**Pressure needed for the target lattice parameter c of Al6CuPt (P4/mmm)**

This report tracks a search for the pressure that brings the lattice parameter c of Al6CuPt (P4/mmm) to 7.538 Å within 0.010 Å, using PBEsol in VASP. Runs are possible only at 0, 3, 6 and 12 GPa.

Starting at 0 GPa gives 7.661 Å. The value so far is too high. Since pressure usually shortens the lattice parameters, the next run used 3 GPa, which gave 7.592 Å. By a straight line through the last two points, the target lies near 5.3 GPa. At 6 GPa, the closest available, the result is 7.531 Å. This is within tolerance of the target, so the search ends.